### Matching a wanted volume per atom within crystals that contain rubidium

The question is which of 14 crystals that contain rubidium has a volume per atom of 26.30 Å³, within 1.00 Å³. I calculated the volume per atom one candidate at a time with PBE in VASP 6.6.1.

I started from the mean atomic mass, which is known for all candidates:

| candidate | structure | mean atomic mass (u) |
|---|---|---|
| RbP2 | P6/mmm | 49 |
| RbSr | rock salt | 87 |
| Rb4O | I4/m | 72 |
| Rb3Sb2P3 | Pm-3m | 74 |
| Rb2Si2B | I4/mmm | 48 |
| RbS3 | I4/mmm | 45 |
| RbGeN | P4/nmm | 57 |
| RbH | rock salt | 43 |
| Rb5Na2S | P6/mmm | 63 |
| Rb2Mg | I4/mcm | 65 |
| Rb2ZrH4 | I-42m | 38 |
| RbReB2 | P4/mmm | 73 |
| RbYP | Pmmm | 68 |
| RbNaAs | P6_3/mmc | 61 |

In earlier results for crystals that contain rubidium, the ones with a higher mean atomic mass mostly had a larger volume per atom, which is what I used here.

1. I started with RbNaAs, which gives 32.35 Å³.
2. Since the value is too high, the next choice is RbP2, whose mean atomic mass is lower at 49 u. The result is 27.41 Å³.
3. The straight line through the last two points hits the target around a mean atomic mass of 46 u. RbS3 is closest among the rest, with 45 u, and gives 22.61 Å³.
4. Fitting a straight line to the last two results, the target should be at a mean atomic mass of roughly 48 u. The closest remaining candidate is Rb2Si2B (48 u), which gives 26.98 Å³.

This is the one, and the search ends here.